For Na2Cu4S3 (C2/m), we seek the biaxial strain in the (010) plane that yields an in-plane stress of 1.3 GPa to within 0.2 GPa, by means of SevenNet-0 calculations in SevenNet. The search is restricted to the discrete settings -2.4, -1.2, +1.2 and +2.4 %.

An initial run at +1.2 % yields 0.8 GPa.
The present value is too low. Because more stretching needs more tensile stress, the appropriate next setting is +2.4 %, and this yields 1.6 GPa.
The target of 1.3 GPa lies between the results for the adjacent settings +1.2 % and +2.4 %, yet neither falls within the tolerance. The closer of the two is +2.4 %, at 1.6 GPa, and linear interpolation places the target at approximately +1.9 %.